It is to be determined at which share of O replaced by Cl a lattice parameter a of 5.2572 Å ± 0.0200 Å is obtained for BiVO4 (I4_1/a). r2SCAN calculations are run in the unnamed plane-wave code for this. The runs are restricted to 0, 3.12, 6.25 and 12.5 %.

The search is started at 12.5 %, where 5.4287 Å results. Too high a value was returned by the first run, made at an extreme setting. This left settings on a single side, of which 3.12 % was taken next. It gave 5.1818 Å. A straight line through the last two runs reaches the target at about 6.0 %. The nearest available setting, 6.25 %, gives 5.2663 Å. The result lies close enough to the target, and no further runs are needed. In total, three runs were made.